## Strain along [110] under uniaxial stress as a handle on the uniaxial stress of ZnCu2SiTe4 (I-42m)

At which strain along [110] under uniaxial stress does the uniaxial stress of ZnCu2SiTe4 (I-42m) reach -1.11 GPa, to within 0.20 GPa? We answer this with PBEsol calculations in Quantum ESPRESSO 7.5. Runs are possible only at the following settings: -3, -1.5, +1.5 and +3 %.

The first run, at -3 %, gives -2.15 GPa. The current result is too low. We know that more stretching needs more tensile stress, so we move to -1.5 %, and the value there is -1.08 GPa. The result lies within the tolerance, and the search is done after two runs.